# The biaxial strain in the (0001) plane needed for a target band gap in WGe3Pb3O12 (R3)

The question for this entry: at which biaxial strain in the (0001) plane does the band gap of WGe3Pb3O12 (R3) reach 3.69 eV, within 0.01 eV? We answer it with PBEsol calculations in VASP. Runs are possible only at -2, -1, 0, +1 and +2 %.

The first run, at 0 %, gives 3.62 eV.
We are below the target and do not yet know which way to move. So the next run is at -2 %, which gives 3.53 eV.
A linear estimate from the last two runs points to about +1.6 %. We run at the closest available setting, +2 %, and get 3.69 eV.
That meets the target of 3.69 eV within the tolerance, so no further runs are needed.

For reference, here are all the runs from this entry, in the order they were done.

```
strain (%)  band gap (eV)
0                    3.62
-2                   3.53
2                    3.69
```